Using PET-OMat-S+D3(BJ) in UPET 0.3.1, we go through 12 films with (010) faces one by one, looking for a surface energy of 0.66 J/m² within 0.05 J/m².

From earlier calculations, the mean nearest-neighbour distance is already known for every candidate:

| candidate | crystal structure | film | mean nearest-neighbour distance (Å) |
|---|---|---|---|
| AlB2AsP2(010) | Imm2 | 5.2 Å | 2.06 |
| Zn5Te2SeS2(010) | Imm2 | 8.2 Å | 2.42 |
| Al4GaSb4As(010) | Cm | 4.3 Å | 2.55 |
| Al2GaAs3(010) | Imm2 | 18.1 Å | 2.45 |
| Sc4InN5(010) | Immm | 4.6 Å | 2.18 |
| NbVO5(010) | Cm | 3.7 Å | 1.77 |
| Sc4AlN5(010) | Immm | 6.6 Å | 2.16 |
| AlGaB2N4(010) | Cm | 7.1 Å | 1.61 |
| Lu2In3N5(010) | Immm | 9.5 Å | 2.30 |
| CaZrS3(010) | Pnma | 5.5 Å | 2.47 |
| Zn2Hg3Te4Se(010) | Cm | 4.5 Å | 2.60 |
| Si2GeN4(010) | P2_1/m | 4.5 Å | 1.70 |

Among films with (010) faces, a larger mean nearest-neighbour distance has mostly gone with a lower surface energy in earlier results. We use that to guide the choice. We start with Lu2In3N5(010), which gives a surface energy of 1.24 J/m². The result is too high, so the next mean nearest-neighbour distance should be larger. Zn2Hg3Te4Se(010) has 2.60 Å. It gives 0.28 J/m². A straight line through the last two results puts the target at a mean nearest-neighbour distance of about 2.48 Å. Of the candidates left, CaZrS3(010) comes nearest (2.47 Å), and it gives 1.13 J/m². From a straight line through the last two results, the target lies at a mean nearest-neighbour distance of about 2.54 Å. The best match left is Al4GaSb4As(010), with 2.55 Å, and it gives 0.66 J/m². This is the crystal we were looking for, so the search stops here.